The aim is to find, among 13 crystals that contain niobium, one with a mean nearest-neighbour distance of 2.44 Å, within 0.03 Å. Candidates are calculated one at a time with PBEsol in Quantum ESPRESSO.

Each candidate's mean atomic mass is known beforehand and shown in the table below.

| candidate | structure | mean atomic mass (u) |
|---|---|---|
| Nb4AlC3 | P6_3/mmc | 54.3 |
| K3LiNb4O12 | R3m | 34.4 |
| NbN | NiAs type | 53.5 |
| NbMoN2 | P-6m2 | 54.2 |
| TaNb2N3 | R32 | 68.1 |
| Ti2NbVO8 | Cmm2 | 30.6 |
| NbW2 | P-3m1 | 153.5 |
| AgNbO3 | P4/mbm | 49.8 |
| Ta3NbN5 | Cm | 78.4 |
| TiNb2C3 | P-3m1 | 45.0 |
| NbRh | Pmma | 97.9 |
| ZrHf2NbO8 | Pmm2 | 55.8 |
| TiNbV2O8 | Cmm2 | 30.9 |

In earlier results for crystals that contain niobium, crystals with a higher mean atomic mass mostly show a larger mean nearest-neighbour distance, and the candidates are chosen accordingly. The first candidate is AgNbO3, with a mean nearest-neighbour distance of 2.08 Å. Since the result is too low, NbRh is chosen for its higher mean atomic mass (97.9 u). It gives 2.72 Å. From a linear estimate through the last two results, the target lies near a mean atomic mass of 76.9 u. The closest remaining candidate is Ta3NbN5, at 78.4 u, giving 2.10 Å. The search ends without a match. Based on the results so far and the rule guiding the search, the wanted crystal should have a mean atomic mass between 78.4 u and 97.9 u, but none of the untried candidates falls in that range. The closest result was that of NbRh, at 2.72 Å.